## Which biaxial strain in the (100) plane gives Ti3TaSi4 (Pmmm) the volume per atom we want?

For Ti3TaSi4 (Pmmm), which biaxial strain in the (100) plane gives a volume per atom of 15.138 Å³, within 0.010 Å³? I find out by running PBE calculations in VASP. I can only run the calculations at -0.5, 0, +0.5 and +1 %, so the answer must be picked from these settings.

At 0 %, the first result is 14.972 Å³. With the value too low, I look at what we know: stretching a crystal usually gives it more volume. This points me to +0.5 %, and that run gives 15.052 Å³. A straight line through the last two runs reaches the target at about +1.04 %. The nearest setting available is +1 %, and it gives 15.133 Å³. This meets the target of 15.138 Å³ within the tolerance, and the search stops.